Locating the share of Al replaced by In at which Al4Sb3As (P-43m) attains a given volume per atom

For Al4Sb3As (P-43m), the question is which share of Al replaced by In brings the volume per atom to 28.9 Å³, within 0.3 Å³. This is answered by calculations with PBEsol in VASP. Runs are limited to 0, 25, 50, 75 and 100 %, and no intermediate settings are available.

A first calculation is made at 75 % and gives 31.5 Å³.
Because this is above the target and one run cannot show the trend, a second run at 25 % is needed. It yields 28.8 Å³.
With this, the target of 28.9 Å³ is met within the tolerance, and the search stops here.